The task is to locate the strain along [110] under uniaxial stress at which Li3Sb (Fm-3m) reaches a minimum direct gap of 3.074 eV, with a tolerance of 0.007 eV. Calculations were done with HSE06@PBE in GPAW 26.7.0. Prior to the calculations, each structure was relaxed with PBEsol. Only the following settings can be checked: -1.6, -0.8, 0, +0.8 and +1.6 %.

A first calculation at 0 % returns 3.199 eV. Since the value is too high and the direction is not yet known, a second run was made at −1.6 %. It gives 3.227 eV. Wrong direction. Moving to +0.8 %, on the other side, gives 3.141 eV. The last step went the right way but not far enough, so +1.6 %, further on, is next. It gives 3.078 eV. The result meets the target (3.074 eV) within tolerance. Search complete.